The question here concerns AlN (wurtzite): for what pressure is its band gap equal to 4.418 eV, within 0.010 eV? I address it with optB88-vdW, as implemented in SIESTA. Calculations are available only at the following settings: 0, 1.5, 3, 4.5 and 6 GPa.

A first calculation at 0 GPa yields 4.278 eV. I began at one end of the range of settings, and the result there was too low. All remaining candidates lie on the opposite side, so the second run uses 1.5 GPa. It gives 4.350 eV.

The straight line through the previous two results meets the target near 2.9 GPa. I chose 3 GPa as the closest setting and obtained 4.420 eV. With this result inside the tolerance, no further runs are needed. The search took three runs.